## Finding the biaxial strain in the (0001) plane that gives IrRu (WC type) the wanted volume per atom

For IrRu (WC type) I looked for the biaxial strain in the (0001) plane that gives a volume per atom of 13.480 Å³, accepting a deviation of up to 0.030 Å³. The calculations were done with PBEsol in Quantum ESPRESSO. Only the following settings can be run: -3.6, -2.4, -1.2 and 0 %.

Starting point: 0 %, with a result of 13.687 Å³. The value so far is too high. Since stretching a crystal usually gives it more volume, I moved to -2.4 %, which gave 13.233 Å³. A straight line through the last two runs reaches the target at about -1.1 %. The nearest available setting is -1.2 %, which gives 13.461 Å³. That is within tolerance, so I stopped there.